Calculations with SevenNet 0.13.0 at the SevenNet-l3i5 level are applied to 11 crystals of three elements, one at a time, to find a crystal whose transverse speed of sound is 2.848 km/s within 0.090 km/s. For each of the candidates, the mean nearest-neighbour distance has already been calculated in earlier work, and these values are collected in the table below.

```
candidate  structure  mean nearest-neighbour distance (Å)
CdAl2O4         Imma                               1.9025
In3CuAu2       P-3m1                               2.7439
GaAlSb2       P4/mmm                               2.8731
NbAlO4          Cmmm                               1.9554
Rb2Zr2O5      P4/mmm                               2.2673
Al6As5P         P3m1                               2.4510
Si2Sn3C        I-4m2                               2.4398
CoPt2Si6       P-3m1                               2.3569
Al2Ni9Ge      P4/mmm                               2.5134
Mg6TeS5         P3m1                               2.4903
TaVO4          I-4m2                               2.0045
```

Earlier results for crystals of three elements point to a common trend: where the mean nearest-neighbour distance is larger, the transverse speed of sound is mostly lower. This relation guided the choice of candidates.

In3CuAu2 is taken as the first candidate and yields 1.068 km/s. Since the target is undershot, the next candidate is Rb2Zr2O5, whose mean nearest-neighbour distance is smaller at 2.2673 Å, and it returns 2.810 km/s. The crystal thus satisfies the requirement, and the search concluded after two runs.